## Matching a target minimum direct gap within crystals that contain thallium

Which of 12 crystals that contain thallium reaches a minimum direct gap of 1.0 eV? A deviation of up to 0.2 eV is accepted. The candidates are calculated one after the other, using mBJ in VASP. The calculations used structures relaxed earlier with PBEsol.

The following table gives each candidate with its mean atomic mass, known beforehand.

| candidate | structure | mean atomic mass (u) |
|---|---|---|
| TlHClF | Ima2 | 65 |
| Tl2SnF6 | P-3m1 | 71 |
| Tl2SnSe3 | P-1 | 127 |
| RbTlAu2O4 | Amm2 | 93 |
| GaTlAsP | Pmm2 | 95 |
| Hf2TlSbO6 | Amm2 | 78 |
| LuTlTe2 | I4/mcm | 159 |
| Ti2TlSbO6 | Amm2 | 52 |
| Tl2S | P6_3/mmc | 147 |
| Tl2SiF6 | Fm-3m | 61 |
| AlTlSe2 | I4/mcm | 97 |
| NbTlO4 | Cmmm | 60 |

Among crystals that contain thallium, a higher mean atomic mass mostly goes with a smaller minimum direct gap. Earlier results show this. The search uses it as a guide.

Tl2SnF6 is calculated first. It gives 5.2 eV. The last result is too high. A crystal with a higher mean atomic mass is next. This is Tl2S, with a mean atomic mass of 147 u. It gives 0.7 eV. Since the value is too low, Tl2SnSe3 follows. Its mean atomic mass of 127 u is lower. The calculation gives 1.1 eV. The tolerance is met. This crystal is the result of the search.